**Matching a target Debye temperature within crystals of space group P2_1/m**

Task: among 14 crystals of space group P2_1/m, find one with a Debye temperature of 334.2 K, within 10.0 K. Method: PET-MAD-S 1.6. Program: UPET. One candidate per run.

Each candidate's mean atomic mass is already available:

| candidate | mean atomic mass (u) |
|---|---|
| BaSrZn2N2F2 | 52.7 |
| Ti2AlCu | 46.6 |
| PtIrSi2 | 110.9 |
| TiIrSi2 | 74.1 |
| CaPbF4 | 53.9 |
| Sb2Te2S | 106.2 |
| PdPtSi2 | 89.4 |
| Cd2SnS3 | 73.3 |
| SiGeSnN4 | 39.4 |
| HfTiGe2 | 92.9 |
| NbMoTe3 | 114.3 |
| SrAgBiSe3 | 106.9 |
| Si5Sn | 43.2 |
| In2AsP | 83.9 |

Earlier data on crystals of space group P2_1/m: mean atomic mass and Debye temperature mostly move in opposite directions. So a higher mean atomic mass points to a lower Debye temperature. This guides the selection.

The search starts with TiIrSi2. Result: 392.9 K.

Too high. So the next candidate has a higher mean atomic mass. This is PdPtSi2, at 89.4 u. Result: 356.7 K.

A straight line through the last two results puts the target at a mean atomic mass of about 98.9 u. Closest among those left is HfTiGe2 (92.9 u), which gives 337.9 K.

This is the crystal we were looking for. No further candidate is needed.